## Search among crystals of space group P-6m2 for a given effective hole mass

Of 12 crystals of space group P-6m2, one with an effective hole mass of 0.5 mₑ, within 0.1 mₑ, is sought. Each candidate is calculated in turn with rev-vdW-DF2 in Quantum ESPRESSO 7.5. The table lists the minimum direct gap of each candidate as obtained in earlier calculations.

| candidate | minimum direct gap (eV) |
|---|---|
| Ga2SeS | 0.906 |
| SiSnC2 | 0.704 |
| Cd3SnBr8 | 1.811 |
| Al2B2AsN3 | 0.648 |
| Ge3SnCl8 | 2.243 |
| AlGa2BN4 | 1.483 |
| Ge3SnI8 | 1.839 |
| SnPb3Br8 | 2.571 |
| WMoS4 | 1.520 |
| WMo3Te6Se2 | 0.561 |
| Ga2B2AsN3 | 0.711 |
| B6PN5 | 0.421 |

In earlier results for crystals of space group P-6m2, the effective hole mass is mostly larger where the minimum direct gap is larger. This is used to select among the candidates.

Run 1, Ga2B2AsN3: 0.2 mₑ.

The result falls short of the target. Next: Ga2SeS, whose minimum direct gap is larger (0.906 eV). Result: 0.3 mₑ.

A straight line through the last two results puts the target at a minimum direct gap of about 1.296 eV. Nearest among those left: AlGa2BN4 (1.483 eV), which gives 0.5 mₑ.

The result matches the target 0.5 mₑ, so this is the crystal looked for. The search stops after three runs.